### Search among films with (11-20) faces for a given surface energy

Target: a surface energy of 0.557 J/m² within 0.080 J/m². Candidates: 13 films with (11-20) faces. Calculations: PET-MAD-S 1.6, UPET, one at a time. For each candidate, the mean nearest-neighbour distance is already available from earlier calculations:

| candidate | crystal structure | film | mean nearest-neighbour distance (Å) |
|---|---|---|---|
| In5As3P2(11-20) | R3m | 4.2 Å | 2.54 |
| Hg2TeSe(11-20) | R3m | 9.0 Å | 2.67 |
| ZnCdTe2(11-20) | P3m1 | 9.0 Å | 2.65 |
| Al4PN3(11-20) | P3m1 | 8.2 Å | 1.90 |
| WSi3C4(11-20) | P3m1 | 7.8 Å | 1.85 |
| BiSb(11-20) | R3m | 4.5 Å | 2.97 |
| ZnAl4Pd(11-20) | R-3m | 8.3 Å | 2.51 |
| CaHgI2F2(11-20) | R-3m | 7.8 Å | 2.41 |
| GaAlN2(11-20) | P3m1 | 4.8 Å | 1.84 |
| NbMoN2(11-20) | P-6m2 | 7.3 Å | 2.09 |
| NaNbSeS(11-20) | P-6m2 | 5.1 Å | 2.55 |
| CoPdO2(11-20) | R-3m | 5.6 Å | 1.87 |
| Ge2PbC(11-20) | P-6m2 | 9.8 Å | 2.12 |

Among films with (11-20) faces, a larger mean nearest-neighbour distance has mostly gone with a lower surface energy in earlier results. The choice of candidate follows this trend.

For NbMoN2(11-20), the first candidate, the surface energy is 1.876 J/m². Too high, so a crystal with a larger mean nearest-neighbour distance is next: Hg2TeSe(11-20), with mean nearest-neighbour distance 2.67 Å. It gives 0.171 J/m². Linear estimate from the last two results: mean nearest-neighbour distance about 2.54 Å. Closest remaining candidate: In5As3P2(11-20), at 2.54 Å. Result: 0.523 J/m². The target is 0.557 J/m², and this crystal meets it. Total: three runs.